This section seeks, among 13 gallium-doped crystals, one whose substitution energy is 2.0 eV within 0.1 eV. Each candidate is calculated in turn with PET-MAD-S 1.6 in UPET.

The table below lists the change in volume per atom of each candidate, taken from earlier calculations.

| candidate | crystal structure | defect | change in volume (%) |
|---|---|---|---|
| Hf5Si3 | P6_3/mcm | Ga-doped, cell of 32 atoms | 0.454 |
| YSi2 | P6/mmm | Ga-doped, cell of 24 atoms | 0.203 |
| Li4ZnH3N3 | Imm2 | Ga-doped, cell of 44 atoms | 0.224 |
| WSiGe | I4mm | Ga-doped, cell of 27 atoms | -0.083 |
| Sr3LaSi8 | R32 | Ga-doped, cell of 24 atoms | 0.579 |
| SiGe2Sn | P-4m2 | Ga-doped, cell of 32 atoms | -1.574 |
| SrLi2GeS4 | I-42m | Ga-doped, +0.8% biaxial strain in the (001) plane, cell of 32 atoms | 0.114 |
| MgZnO2 | C2/m | Ga-doped, cell of 36 atoms | 0.443 |
| PtSb2 | Pa-3 | Ga-doped, cell of 24 atoms | 1.419 |
| LiCd5O3F5 | R3m | Ga-doped, cell of 28 atoms | -4.719 |
| Li4HgRh2Si | R3m | Ga-doped, cell of 32 atoms | 1.032 |
| WSiC2 | P3m1 | Ga-doped, cell of 32 atoms | 1.322 |
| ZnHgSe2 | P3m1 | Ga-doped, cell of 32 atoms | 0.357 |

Earlier results for gallium-doped crystals show that those with a larger change in volume per atom mostly have a higher substitution energy. This guides the choice among the candidates.

1. First, Ga-doped WSiC2 is calculated, giving a substitution energy of 1.5 eV.
2. With the value too low, Ga-doped PtSb2 follows, having a larger change in volume per atom of 1.419 %. It gives 2.0 eV.

This crystal is therefore the one that was sought.